### Ta3VO10 (Pm): finding the strain along [100] under uniaxial stress for a given density

Question: at which strain along [100] under uniaxial stress does the density of Ta3VO10 (Pm) reach 6.55 g/cm³, within 0.01 g/cm³? Calculations with PET-OMat-S in UPET answer it. The set of possible settings is fixed. It consists of -2, -1, 0, +1 and +2 %.

A first calculation at 0 % yields 6.51 g/cm³. Because stretching a crystal usually lowers its density and the current value is too low, the next setting to try is −2 %. This yields 6.60 g/cm³.

Draw a straight line through the last two results. It meets the target at roughly −0.9 %. Next run: −1 %, giving 6.55 g/cm³. The target was 6.55 g/cm³. This result is within the tolerance, so the search ends.